## Setting the maximum atomic spin moment of Ti2NbMoO8 (C2/m) with the biaxial strain in the (010) plane: a worked example

In this example we search for a value of the biaxial strain in the (010) plane. At that value, the maximum atomic spin moment of Ti2NbMoO8 (C2/m) should be 1.152 μB, give or take 0.020 μB. We use PBEsol in VASP for every run. Keep in mind that only a few settings are available. They are -3, -2, -1 and 0 %.

The first run is at 0 %. It gives 1.106 μB. A result that is too low at the outermost setting leaves only one direction open. The subsequent run therefore used -2 %, for which the value was 1.347 μB. The results at -2 % and 0 % bracket the target. We choose -1 %, a setting between the two. The result is 1.215 μB. Look at -1 % and 0 %. No other setting lies between them. The target of 1.152 μB falls between their results. But both results miss the tolerance. So the search ends with 0 % as the closest, at 1.106 μB. Drawing a straight line between the two results gives about -0.4 %.